Search among crystals of space group Cm for a target bulk modulus

This section describes how I searched 12 crystals of space group Cm for a bulk modulus of 172.5 GPa (within 5.0 GPa), computing the bulk modulus for each candidate in turn with MACE-MPA-0+D3(BJ) in MACE 0.3.16.

The formation energy of each candidate is known from earlier calculations and is listed below.

```
candidate      formation energy (eV/atom)
Cd4HgS5                            -0.585
Sc3Al4GaN8                         -1.458
W3SeS5                             -0.888
AlIn7N8                            -0.215
Mg2Cd6Te3Se4S                      -0.634
Zn2AlGa2InO8                       -2.077
Hg7Te5S2                           -0.111
SiGeP2                             -0.075
In6SbAs4P                          -0.161
BiSb3S6                            -0.381
Ga5AsP4                            -0.395
Zn3In3AsP2Te3                      -0.284
```

To choose among the candidates, I relied on earlier results for crystals of space group Cm: in these, the bulk modulus is mostly lower where the formation energy is higher. For the first candidate, AlIn7N8, the calculation gives 130.1 GPa. Since the result falls short of the target, the next candidate has a lower formation energy. I took Mg2Cd6Te3Se4S (-0.634 eV/atom) and obtained 43.2 GPa. Against the rule of thumb, Mg2Cd6Te3Se4S moved the result away from the target. The formation energy evidently does not determine the outcome alone, and the search continued. Since the result falls short of the target, the next candidate has a lower formation energy. I took Zn2AlGa2InO8 (-2.077 eV/atom) and obtained 171.5 GPa. This crystal is therefore the one I was looking for.